Locating the biaxial strain in the (10-10) plane at which Mg2Pt (P6_222) attains a given strain normal to the plane

The biaxial strain in the (10-10) plane at which the strain normal to the plane of Mg2Pt (P6_222) attains −0.74 %, within 0.10 %, was located by means of r2SCAN calculations in VASP 6.6.1. Runs are available at -2, -1, +1 and +2 % and at no other settings.

At −1 %, the initial run gave a value of 0.73 %.

The next setting, +2 %, was selected on physical grounds: the value so far was too high, and a crystal that is stretched in a plane usually gets thinner across it. This run gave −1.42 %.

A linear estimate based on the last two runs places the target near +1.1 %. We therefore calculated at +1 %, the closest available setting, and obtained −0.72 %.

With this value inside the tolerance, the search was concluded.